Screening crystals that contain carbon for a wanted value of refractive index at 589 nm with excitons

Problem: which of 9 crystals that contain carbon has a refractive index at 589 nm with excitons of 2.065, within 0.030? I calculate the refractive index at 589 nm with excitons with G0W0+BSE in VASP 6.6.1, one candidate at a time. Before these calculations, I relaxed the crystal structures with r2SCAN+rVV10.

For every candidate the mean atomic mass is known beforehand:

```
candidate       mean atomic mass (u)
Se2C (Pa-3)                    56.65
CO2 (P4_2/mnm)                 14.67
Se2C (Pna2_1)                  56.65
CO2 (Pa-3)                     14.67
CS2 (rutile)                   25.38
Se2C (rutile)                  56.65
CO2 (rutile)                   14.67
Se2C (Pnma)                    56.65
CO2 (Cmce)                     14.67
```

Among crystals that contain carbon, a higher mean atomic mass has mostly gone with a higher refractive index at 589 nm with excitons in earlier results, and this guides my choice.

First I calculate CO2 (Cmce): 1.486.

The value is too low, so the next candidate is Se2C (Pa-3), with a higher mean atomic mass of 56.65 u. It yields 2.075.

That matches the target of 2.065 within the tolerance, so I stop here.